For ZnCd3S4 (P3m1), which biaxial strain in the (0001) plane gives a band gap of 2.833 eV, within 0.010 eV? Each run is an mBJ calculation in VASP. Before these calculations, the structures were relaxed with LDA. Only the following settings are available: -2.4, -1.2, 0, +1.2 and +2.4 %.

First run: 0 %, giving 2.889 eV. A second run is needed to find the direction, since the value is too high. At +2.4 % it gives 2.959 eV. The last two runs define a straight line. It hits the target near -1.9 %. The run at -2.4 %, the nearest setting, gives 2.739 eV. The target lies between the results at -2.4 % and 0 %. The next run is at -1.2 %, between them. It gives 2.830 eV. The value 2.830 eV at -1.2 % is within tolerance. The search ends after four runs.